Among 13 crystals of three elements, one with a minimum direct gap of 3.79 eV, within 0.10 eV, is sought. Calculations use PBE0 in VASP, one candidate per run. Before the calculations, each structure was relaxed with r2SCAN.

Mean atomic mass is already known for each candidate:

```
candidate,mean atomic mass (u)
B5As2P3 (R3m),29.68
LuVO4 (I4_1/amd),48.32
GaIn5P6 (P-4m2),69.14
Ca2AuSb (Heusler),99.72
Ga3Sb2As (Imm2),87.94
Sc2CdTe4 (I-4),101.82
AlIn5Sb6 (Cm),110.97
SrSnO3 (Imma),50.87
Cs2PbSe3 (C2/m),118.32
AlAsS4 (I-4),38.36
Mg2TeSe (I-42d),63.80
Al3GaP4 (Cm),34.32
Ag5Cl4F (I4/mmm),70.01
```

Earlier results for crystals of three elements mostly pair a higher mean atomic mass with a smaller minimum direct gap. The next candidate is chosen on that basis. First run: Cs2PbSe3, giving 2.54 eV. To raise the value, Ga3Sb2As (mean atomic mass 87.94 u, so lower) is tried: 1.34 eV. For Ga3Sb2As, the result departs from the target despite its mean atomic mass. The search goes on. To raise the value, B5As2P3 (mean atomic mass 29.68 u, so lower) is tried: 4.20 eV. Linear estimate: mean atomic mass near 38.03 u. The nearest remaining candidate, AlAsS4 at 38.36 u, gives 3.81 eV. The result lies within the tolerance, so the search stops at this crystal.